For ZrCo2Si2 (I4/mmm), the pressure is sought at which the Poisson's ratio equals 0.2664 to within 0.0010. The calculations use PET-OMAD-S in UPET. Runs may be made at 0, 5, 10, 15 and 20 GPa. No other settings are possible.

The first run, at 20 GPa, gives 0.2838. Since the first run was made at an extreme setting and returned a value that was too high, the search can continue in one direction only. The next run used 10 GPa and gave 0.2736.

By a linear estimate from the last two runs, the target lies near 2.9 GPa. The closest available setting, 5 GPa, gives 0.2664. Since this is within the tolerance, the search is closed, having taken three runs in total.